## Identifying a crystal among crystals of four elements with a required minimum direct gap

Which of 14 crystals of four elements has a minimum direct gap of 5.32 eV, within 0.20 eV? The minimum direct gap is calculated for one candidate at a time with PBE+D3 in CP2K 2026.2. The crystal structures had been relaxed beforehand with PBE+D3(BJ).

For all candidates, the mean atomic mass is available in advance, as follows.

```
candidate	mean atomic mass (u)
Ga3InTeSe3 (P3m1)	86.06
ZnHgH3F (Amm2)	48.00
GaIn3TeSe3 (Cm)	97.34
LiSiH3O3 (Pna2_1)	10.76
BiAsN2F2 (C2/c)	58.32
AlB5PN5 (Amm2)	15.17
CdHgH3F (Amm2)	55.84
Al2AsPO8 (P222)	23.99
Ga8Te3Se3S2 (Cm)	77.60
LiH3CO3 (Pna2_1)	8.75
Al2AsNO8 (P222)	22.57
GaB5PN5 (Amm2)	18.73
Bi2Sb4Te3Se6 (C2/m)	117.44
GaB5P2N4 (Cm)	20.15
```

Earlier results for crystals of four elements show that those with a higher mean atomic mass mostly have a smaller minimum direct gap. This relation guides the choice of the next candidate.

The first candidate is GaB5P2N4, with a minimum direct gap of 1.55 eV. Since the value falls short of the target, the next candidate has a lower mean atomic mass. This is LiH3CO3 (8.75 u), which yields 5.32 eV. With this result inside the tolerance, the crystal is identified and the search stops.